**Exercise: choosing from crystals of space group Immm by net spin moment per atom**

The exercise asked which of 14 crystals of space group Immm had a net spin moment per atom of 1.33 μB, within 0.08 μB. The net spin moment per atom was calculated with PBE+U in VASP 6.6.1, one candidate at a time. Before the search, we gathered the volume per atom of each candidate from earlier calculations:

| candidate | volume per atom (Å³) |
|---|---|
| Ca3Mn2O5 | 13.2 |
| Gd3Ni4Si4 | 16.4 |
| Eu3Zn4Si4 | 21.1 |
| GdAl4Ga2Fe6 | 14.2 |
| GdFe10Si2 | 12.7 |
| EuCoGe2 | 19.5 |
| Sr2Ni3O5 | 12.6 |
| SrCaCr4O8 | 13.5 |
| CaNi2O3 | 10.8 |
| LaGd2Ni4P4 | 16.5 |
| Sr3Fe2O5 | 15.0 |
| MgNi2O3 | 9.4 |
| YMn3Fe4O12 | 10.6 |
| BaSrCr4O8 | 14.4 |

The choice was guided by earlier results for crystals of space group Immm: among them, a larger volume per atom mostly came with a larger net spin moment per atom. For the first candidate, Eu3Zn4Si4, the calculation gave 1.96 μB. Being too high, the result led to the choice of EuCoGe2, a crystal with a smaller volume per atom of 19.5 Å³, which yielded 1.74 μB. Drawing a straight line through the last two results, we estimated that the target lay at a volume per atom of about 16.5 Å³. The closest remaining candidate was LaGd2Ni4P4 (16.5 Å³), which gave 1.29 μB. With the value inside the tolerance around the target of 1.33 μB, this crystal was the answer, found after three runs.